**Finding the pressure that gives GeSnO4 (Cmmm) a target minimum direct gap**

Goal: a minimum direct gap of 0.692 eV (tolerance 0.020 eV) for GeSnO4 (Cmmm), by adjusting the pressure. Method: PBE in VASP. In this setup, runs are possible only at 0, 2.5, 5 and 7.5 GPa.

I began with a run at 0 GPa, which gave 0.570 eV.

I started at the end of the available range and got a value that was too low. That leaves only the settings on one side, and I continued with 5 GPa, which gave 0.831 eV.

The linear estimate from the two latest runs is 2.3 GPa. Taking the nearest setting, 2.5 GPa, I obtained 0.703 eV.

The result lies within the tolerance of the target, so no further runs are needed.

Below I list the complete set of runs described so far, ordered as they were made.

| pressure (GPa) | minimum direct gap (eV) |
|---|---|
| 0 | 0.570 |
| 5 | 0.831 |
| 2.5 | 0.703 |